Calculations with rVV10 in VASP 6.6.1 determine the band gap of 9 crystals of four elements, one at a time, until one comes to 4.43 eV, within 0.20 eV. Earlier calculations give the mean nearest-neighbour distance for every candidate, as listed below.

```
candidate          mean nearest-neighbour distance (Å)
TaSnSe2S2 (P-3m1)                               2.6305
Zr2SiGeO8 (I-4m2)                               1.7822
AlGaIn2O6 (P-6m2)                               1.9912
Hf2SiGeO8 (I-4m2)                               1.7776
ReWTeS3 (P2_1/m)                                2.4782
MgCd3Cu2O6 (P4mm)                               2.1170
Sn4TeSeS2 (Pm)                                  2.7395
W3MoSe2S6 (P3m1)                                2.4655
WSnSeS3 (P3m1)                                  2.5595
```

For crystals of four elements, earlier results link the mean nearest-neighbour distance to the band gap: where the mean nearest-neighbour distance is larger, the band gap is mostly smaller. The choice of candidates follows this.

First, W3MoSe2S6 is calculated: 0.38 eV.

With the value too low, the next candidate is Zr2SiGeO8, with a smaller mean nearest-neighbour distance (1.7822 Å). It yields 4.42 eV.

The crystal matches the target of 4.43 eV. The search ends after two runs.